Searching crystals of two elements for a target volume per atom

We calculate the volume per atom of 14 crystals of two elements with PBE in the unnamed plane-wave code, one candidate at a time, until one comes within 0.700 Å³ of 23.460 Å³.

The following table gives the mean atomic mass of each candidate, known before the search starts.

| candidate | mean atomic mass (u) |
|---|---|
| CrO2 (P6_3/mmc) | 28.0 |
| PdPt2 (P6/mmm) | 165.5 |
| Be2Se (P-4m2) | 32.3 |
| CoBr (P6/mmm) | 69.4 |
| SnTe (CsCl type) | 123.2 |
| CaH8 (Fm-3m) | 5.3 |
| AlRu4 (I4/m) | 86.3 |
| Li7Sb (Fm-3m) | 21.3 |
| SiTe3 (Cu3Au type) | 102.7 |
| CsAs (rock salt) | 103.9 |
| In3Sb (I4/mmm) | 116.6 |
| NaIn2 (cubic Laves) | 84.2 |
| TaC3 (P6/mmm) | 54.2 |
| ZrS2 (P6/mmm) | 51.8 |

Previous results for crystals of two elements show volume per atom mostly increasing with mean atomic mass, so the candidates are chosen with that in mind. First up is CaH8. The calculation gives a volume per atom of 9.867 Å³. Too low, so we pick a candidate with a higher mean atomic mass. CoBr has 69.4 u and gives 23.888 Å³. This crystal meets the target within the tolerance. The search took two runs in total.